Searching crystals of three elements for a wanted minimum direct gap

Out of 12 crystals of three elements, which one has a minimum direct gap of 0.86 eV (within 0.10 eV)? To find out, we calculated the minimum direct gap for the candidates one after the other, using r2SCAN in VASP.

Here are the formation energies of all the candidates, as found in earlier calculations.

| candidate | formation energy (eV/atom) |
|---|---|
| Si14GeC (P-4m2) | 0.078 |
| CuBiS2 (I-42d) | -0.239 |
| Zr2P2S (P-3m1) | -1.085 |
| GaInSe2 (I222) | -0.510 |
| ZnIn2Se4 (spinel) | -0.710 |
| Ga2CdO4 (spinel) | -1.883 |
| MgHgO2 (R-3m) | -1.704 |
| MgTiN2 (I-42d) | -1.490 |
| InSbO4 (P3_121) | -1.396 |
| TaCu3S4 (P-43m) | -0.734 |
| ScAlO3 (I4/mcm) | -3.437 |
| ScCuTe2 (P3m1) | -0.911 |

Previous results for crystals of three elements suggest that the formation energy and the minimum direct gap tend to move in opposite directions: a higher formation energy mostly means a smaller minimum direct gap. We let this guide our choice.

For TaCu3S4, our first candidate, we get a minimum direct gap of 2.55 eV.

The value is above the target, so we picked Si14GeC, which has a higher formation energy (0.078 eV/atom). Its result is 0.30 eV.

Following a straight line through the last two points, the target should be at a formation energy of roughly -0.124 eV/atom. CuBiS2 (-0.239 eV/atom) is the closest remaining candidate, and it gives 0.43 eV.

That falls short of the target. Moving to a lower formation energy, we tried GaInSe2 at -0.510 eV/atom, which gives 0.22 eV.

With GaInSe2 the value moved the wrong way, even though the rule of thumb said otherwise. The formation energy alone does not settle it, so we went on. Being too low, the result led to the choice of ZnIn2Se4, a crystal with a lower formation energy of -0.710 eV/atom, which yielded 0.85 eV.

This matches 0.86 eV within the tolerance, so the search is over.